Screening crystals of three elements by refractive index

Using PBEsol in Quantum ESPRESSO 7.5, we work through 8 crystals of three elements, one at a time, in search of a refractive index of 2.18 within 0.02. We use crystal structures that were relaxed beforehand with PBE.

Previous calculations already determine the band gap for every candidate, which the table summarises.

| candidate | structure | band gap (eV) |
|---|---|---|
| SrTiO3 | Amm2 | 2.0 |
| BaTiO3 | Amm2 | 2.3 |
| CsCaBr3 | cubic perovskite | 4.2 |
| CaZrO3 | cubic perovskite | 3.2 |
| Na2PtH4 | I4/mmm | 2.1 |
| Li2PtH4 | I4/mmm | 1.8 |
| NaNbO3 | R3m | 2.4 |
| NaHO | Cmcm | 2.8 |

Earlier results for crystals of three elements show that those with a larger band gap mostly have a lower refractive index. This guides the choice of candidates. For the first candidate, NaHO, the calculation yields 1.54. We continue with Li2PtH4, whose band gap is smaller at 1.8 eV, because the last result is too low. This yields 2.19. This gives 2.19 for Li2PtH4, close enough to 2.18, and two runs complete the search.